# Screening crystals that contain oxygen for a target density

We looked for a crystal with a density of 7.720 g/cm³, give or take 0.200 g/cm³, among 15 crystals that contain oxygen. Candidates were calculated one by one with SevenNet-0 in SevenNet 0.13.0.

We already have the mean atomic mass for all candidates, as shown here:

| candidate | mean atomic mass (u) |
|---|---|
| BaCuO3 (P6_3/mmc) | 50 |
| HfSnO4 (Pmn2_1) | 60 |
| Na3LiTa4O12 (R32) | 50 |
| Li6AsPO8 (P23) | 17 |
| SiSn2CO8 (P3m1) | 34 |
| Sc2GaBiO6 (Cm) | 46 |
| MgSiO3 (Imm2) | 20 |
| ZnPd3O4 (Pm-3n) | 56 |
| MgCd5O6 (Cm) | 57 |
| KHf2InO6 (P4/mmm) | 61 |
| HfSiO4 (C222_1) | 45 |
| BaSr2Ti3O9 (Cmmm) | 40 |
| Sr2CaHf2O7 (I4mm) | 57 |
| ScZn3InO6 (R3m) | 41 |
| SrYCuAgO5 (P4mm) | 48 |

Among crystals that contain oxygen, a higher mean atomic mass has mostly gone with a higher density in earlier results, and the search uses that as a guide. Starting with ScZn3InO6, we get 5.289 g/cm³. The result is below the target, so the next candidate should have a higher mean atomic mass. HfSnO4, with 60 u, comes out at 7.895 g/cm³. That fits, so the search stops with this crystal.